Ta2CrN3 (P-62m): finding the right pressure for a target mean nearest-neighbour distance

Here's the question. At what pressure does the mean nearest-neighbour distance of Ta2CrN3 (P-62m) reach 1.9916 Å, within 0.0010 Å? We answer it with PET-OMat-S calculations in UPET 0.3.1. The choices are 0, 3, 6, 9 and 12 GPa. Those are the only settings we can run.

At 0 GPa, the result is 1.9990 Å. That's our starting point.

Our value is too high. Because pressure usually brings the atoms closer together, the next step is 6 GPa. It gives 1.9844 Å.

Put a straight line through those two points. The target sits at roughly 3.0 GPa. We run 3 GPa, the nearest setting, and get 1.9915 Å.

1.9915 Å at 3 GPa. That's close enough to 1.9916 Å, and we stop after three runs.